At which pressure does the band gap of InS (Pnnm) reach 0.29 eV, within 0.03 eV? We answer this with WC calculations in Quantum ESPRESSO 7.5. The crystal structures were relaxed with PBEsol before these calculations. The calculations can be set up for the following settings and no others: 0, 1, 2 and 3 GPa.

Starting at 0 GPa gives 0.82 eV. The first result, taken at an end of the range, was too high. This leaves only one direction open. Running with 1 GPa gives 0.59 eV.

Fitting a straight line to the last two results puts the target near 2.3 GPa. The run at 2 GPa, the nearest setting, gives 0.42 eV. A straight line through the last two runs reaches the target at about 2.8 GPa. The nearest available setting is 3 GPa, which gives 0.27 eV. The result lies within the tolerance, and the target of 0.29 eV is met after four runs.